### Search over strain along [11-20] under uniaxial stress for a chosen volume per atom of Mg2GeO4 (P-3m1)

For Mg2GeO4 (P-3m1), the strain along [11-20] under uniaxial stress is varied until the volume per atom reaches 10.844 Å³ within 0.009 Å³. All runs use PET-MAD-S 1.6+D3(BJ) in UPET. Calculations can be performed at -1.6, -0.8, 0, +0.8 and +1.6 % only.

The first run, at 0 %, gives 10.823 Å³. It is known that stretching a crystal usually gives it more volume. As the value so far is too low, +0.8 % is the appropriate next setting. It yields 10.868 Å³. Between 0 % and +0.8 % the result passes the target of 10.844 Å³, but both values stay outside the tolerance and no further setting is available. The best result is 10.823 Å³, at 0 %. A straight line through the two results reaches the target at about +0.37 %.